### Selecting from crystals of space group R3m by density

Exercise: which of 10 crystals of space group R3m has a density of 4.187 g/cm³, within 0.200 g/cm³? The density is calculated one candidate at a time with PET-OMat-S in UPET.

Each candidate's mean atomic mass, known in advance, is given below.

| candidate | mean atomic mass (u) |
|---|---|
| GeSn4Te4Se | 113.68 |
| ZrSeS | 67.42 |
| HfMoSiC | 78.63 |
| CdHgTeS | 118.16 |
| AlCoNi2 | 50.83 |
| ZrHf2V2O10 | 47.34 |
| Hg2Pb3SeS4 | 123.00 |
| InB4PN4 | 24.51 |
| VSi4C5 | 22.33 |
| NaCrSeS | 46.50 |

The choice is guided by a trend seen in earlier results for crystals of space group R3m: a higher mean atomic mass mostly comes with a higher density.

A first calculation, for ZrHf2V2O10, yields a density of 7.616 g/cm³.

The value exceeds the target, so the choice moves to a lower mean atomic mass. VSi4C5 (22.33 u) gives 3.460 g/cm³.

From the last two results, a linear estimate gives a mean atomic mass of roughly 26.70 u. Among the candidates left, InB4PN4 is nearest with 24.51 u. The result is 4.689 g/cm³.

After three runs, the interval for mean atomic mass has narrowed to 22.33 u to 24.51 u. This follows from the results and from the rule used to choose each candidate. Since no untried candidate lies in the interval, no further run is made. The closest value found was 4.689 g/cm³, obtained for InB4PN4.